This page tracks a search among 8 crystals of the CsCl type that contain nickel. The goal is a density of states near the Fermi level of 0.48 states/eV per atom, give or take 0.04 states/eV per atom. Candidates are calculated one by one with optB88-vdW in SIESTA.

Each candidate comes with a known mean atomic mass, shown here.

| candidate | mean atomic mass (u) |
|---|---|
| AlNi | 42.8 |
| BeNi | 33.9 |
| MnNi | 56.8 |
| NiGe | 65.7 |
| NiSn | 88.7 |
| TiNi | 53.3 |
| NiMo | 77.3 |
| ZnNi | 62.0 |

The choice is guided by earlier results for crystals of the CsCl type that contain nickel. They show that a higher mean atomic mass mostly comes with a higher density of states near the Fermi level.

First up is NiSn, with a density of states near the Fermi level of 0.59 states/eV per atom. Above target. The next choice is NiMo, with a lower mean atomic mass of 77.3 u. Its result is 1.58 states/eV per atom. The result for NiMo does not follow the trend. The mean atomic mass is not the only thing that counts. Since the value is too high, we look for a lower mean atomic mass. BeNi has 33.9 u. It gives 0.48 states/eV per atom. With 0.48 states/eV per atom, BeNi is close enough to 0.48 states/eV per atom. We stop here after three runs.